We have 11 films that contain scandium and want the one whose electron affinity is 4.19 eV, give or take 0.07 eV. Each candidate is calculated separately with PBEsol in GPAW. For each candidate, the mean nearest-neighbour distance is known from earlier work. The table lists them.

```
candidate          crystal structure    film  mean nearest-neighbour distance (Å)
ScAlInN3(11-20)                 P3m1   9.4 Å                                2.057
ScAlIn2As4(11-20)               P3m1   8.4 Å                                2.538
Sc3InN4(100)                  I4/mmm   4.5 Å                                2.151
ScOF(010)                     P2_1/c   5.1 Å                                1.947
ScAlN2(110)                   P4/mmm  12.9 Å                                2.089
Sc2Al3InN6(10-10)               P31m   9.8 Å                                1.916
Sc2Si2O7(110)                   C2/m  15.2 Å                                1.718
ScInN2(001)                 I4_1/amd   4.5 Å                                2.189
ScCuSe2(110)                   I-42d   6.0 Å                                2.377
ScInO3(0001)                     R-3   4.8 Å                                2.009
Sc2GeTe2Se2(100)                Imm2   8.4 Å                                2.657
```

What helps in picking candidates is that, for films that contain scandium, earlier results mostly pair a larger mean nearest-neighbour distance with a larger electron affinity.

The first candidate is Sc2Al3InN6(10-10), and its electron affinity comes out at 2.28 eV.

To bring the value up, the next candidate needs a larger mean nearest-neighbour distance. That is ScAlIn2As4(11-20), with 2.538 Å, which gives 3.99 eV.

The linear estimate through the last two runs is a mean nearest-neighbour distance near 2.611 Å. The best match left is Sc2GeTe2Se2(100), with 2.657 Å, giving 4.14 eV.

So this crystal is the one, found after three runs.